The aim is to find the biaxial strain in the (001) plane at which the minimum direct gap of Mg3As2 (Pn-3m) reaches 0.56 eV, within 0.01 eV. Calculations with LDA in SIESTA answer this. Calculations could be carried out at 0, +0.8, +1.6 and +2.4 % and at no other settings.

A first calculation at 0 % returns 0.65 eV.

Since the first setting lies at one end of the range, a result that is too high leaves only one side open. The search moves to +0.8 %. This run gives 0.56 eV. The tolerance is met, and the search stops after two runs.